For 9 crystals that contain iodine, the aim is to find one with a band gap of 1.1 eV (tolerance 0.1 eV). The band gap was obtained one candidate at a time, using rev-vdW-DF2 in Quantum ESPRESSO 7.5. For each candidate, mean nearest-neighbour distance is already known from earlier calculations and is listed here:

| candidate | structure | mean nearest-neighbour distance (Å) |
|---|---|---|
| CaPb2I6 | P3m1 | 3.212 |
| BaIBr | P3m1 | 3.302 |
| WPI | P-6m2 | 2.631 |
| As2I2F11 | C2 | 1.897 |
| GePbI2Br2 | R-3m | 3.049 |
| SnI4 | P-43m | 2.714 |
| WBiI | P-6m2 | 2.864 |
| SbI3Cl8 | P-1 | 2.459 |
| GePbI2Cl2 | R-3m | 2.986 |

Among crystals that contain iodine, mean nearest-neighbour distance and band gap mostly rise together according to earlier results. This trend was used to pick the next candidate. The first candidate is WPI, for which a band gap of 0.0 eV is obtained. To bring the result up, GePbI2Cl2 was tried, having a larger mean nearest-neighbour distance of 2.986 Å. It gives 1.2 eV. The search therefore stops here, since this is the crystal that was sought.